For Mg2Zn3O5 (Cm) we seek the biaxial strain in the (001) plane that brings its volume per atom to 12.32 Å³, allowing a tolerance of 0.01 Å³. The calculations are run with SevenNet-0 in SevenNet. We are restricted to the settings -1.5, -1, -0.5 and 0 %, since runs are possible at these and at no others.

Starting at -1 %, the result is 12.27 Å³.

Our value is too low at this stage. Since stretching a crystal usually gives it more volume, the next setting to try is 0 %, and it gives 12.36 Å³.

A straight line through the last two runs reaches the target at about -0.44 %. The nearest available setting is -0.5 %, which gives 12.32 Å³.

This meets the target of 12.32 Å³ within the tolerance, and the search ends after three runs.